We search for the share of Mo replaced by W that sets the density of HfTa2Mo3C6 (Pm) to 12.91 g/cm³ within 0.20 g/cm³. Each run uses PET-OMat-S in UPET 0.3.1. Calculations are available only at 0, 33.3, 66.7 and 100 %.

The initial setting is 33.3 %. It yields 12.39 g/cm³.
This value is too low. One run does not show the direction, so we try 0 %. It gives 11.29 g/cm³.
The step moved the value away from the target. A run at 66.7 %, on the opposite side, returns 13.49 g/cm³.
The search ends without a setting inside the tolerance. The target, 12.91 g/cm³, falls between the results of the neighbours 33.3 % and 66.7 %. Of these, 33.3 % is closer, at 12.39 g/cm³. A linear estimate places the target at about 49 %.